**Which pressure brings Ga2In3AsP4 (R3m) to the wanted minimum direct gap?**

We calculate the minimum direct gap of Ga2In3AsP4 (R3m) with PBE+D3 in SIESTA 5.4.2 at several values of the pressure, and stop when it reaches 0.57 eV within 0.02 eV. At present the workflow accepts just the settings 0, 2, 4 and 8 GPa.

The first run, at 0 GPa, gives 0.41 eV. At the outermost setting the first run gives a value that is too low. The remaining candidates all lie on one side, and the next run, with 4 GPa, gives 0.68 eV.

Drawing a straight line through the last two results, we expect the target at about 2.4 GPa. The closest setting we can use is 2 GPa, which gives 0.56 eV. This is within the tolerance, so the search ends.